Target: a mean nearest-neighbour distance of 1.7696 Å for Si3Ge3N8 (P-6), within 0.0006 Å, reached by adjusting the biaxial strain in the (0001) plane. Method: PET-OMat-S+D3(BJ), in UPET 0.3.1. The possible settings for a run are limited to 0, +0.5, +1 and +1.5 %, so the answer has to be found among these values.

A first calculation at 0 % returns 1.7660 Å. The present result is too low, and stretching a crystal usually moves its atoms apart. This points to +1 % as the next setting. There the value comes out at 1.7743 Å. Assuming a straight-line dependence through the last two runs, the target would be met at about +0.43 %. At +0.5 %, the nearest available setting, the result is 1.7700 Å. With this the target of 1.7696 Å is met within the tolerance, and the search is complete.